At what strain along [100] under uniaxial stress does the volume per atom of In3SbAsP (Pm) come to 29.33 Å³, within a tolerance of 0.02 Å³? Calculations with r2SCAN in VASP are used to find out. For this question the available runs cover -3.6, -2.4, -1.2 and 0 % only.

Starting at -3.6 %, the calculation gives 29.18 Å³.

So far the result is too low. It is known that stretching a crystal usually gives it more volume, so -1.2 % is the natural next step, and it gives 29.49 Å³.

A straight line through the last two runs reaches the target at about -2.4 %. The nearest available setting is -2.4 %, which gives 29.33 Å³.

This meets the target of 29.33 Å³ within the tolerance, and the search is complete.